The question is which strain along [100] under uniaxial stress brings the uniaxial stress of AlGa6As5P2 (Cm) to 0.536 GPa, within 0.070 GPa. Calculations with SevenNet-l3i5 in SevenNet answer it. The set of possible settings is limited to -1, -0.5, +0.5 and +1 %.

The first run, at −0.5 %, gives −0.328 GPa. The value so far is too low. It is known that more stretching needs more tensile stress. This points to +0.5 %. The run there gave 0.329 GPa. The linear estimate from the last two runs is about +0.82 %. The closest setting on offer is +1 %. The result is 0.671 GPa. No setting meets the target. The neighbouring settings +0.5 % and +1 % bracket 0.536 GPa. Neither result is within the tolerance. The closer one is +1 %, at 0.671 GPa. A straight line between the two reaches 0.536 GPa at about +0.80 %.